# Reaching a target lattice parameter a in BaSrZrHfO6 (P2/m) by varying the pressure

To find the pressure at which BaSrZrHfO6 (P2/m) has a lattice parameter a of 5.866 Å, within 0.005 Å, a series of PBE calculations was run in the unnamed code. Only the settings 0, 2, 4, 6 and 8 GPa were available for the runs.

The search begins at 0 GPa, with a result of 5.893 Å.

At this point the result is too high. It is known that pressure usually shortens the lattice parameters. This points the search toward 2 GPa, where the value is 5.864 Å. The result lies within the tolerance, and the search is complete after two runs.